## Crystals of space group C2: selection by density

The aim is to find which of 13 crystals of space group C2 has a density of 6.441 g/cm³, within 0.300 g/cm³. The density is calculated with MACE-MPA-0 in MACE 0.3.16, one candidate at a time.

Before the search, the mean atomic mass of all candidates is known. The values are given below.

```
candidate     mean atomic mass (u)
LiGaAs2O7                       31
La3Y3Ta2O14                     58
ZrHf5O2                        127
YSc2Al2InN6                     36
Zn6Te5Se                        92
Al2GaIn2As5                     73
ZrSi2GeO8                       29
Al2In3Sb5                      101
K6TaNbS16                       43
LiAsP3HO10                      21
TaNb3Sb4                       118
Li2ZnSiSe2S2                    41
ZnSi2SnO7                       32
```

For crystals of space group C2, earlier results show a general trend: where the mean atomic mass is higher, the density is mostly higher. This trend guides the choice.

1. The first candidate is YSc2Al2InN6, whose density comes out as 5.275 g/cm³.
2. Since the result is below the target, a crystal with a higher mean atomic mass is chosen next. This is La3Y3Ta2O14, whose mean atomic mass is 58 u, and its result is 6.564 g/cm³.

This is close enough to the target of 6.441 g/cm³, and the search among the crystals ends here.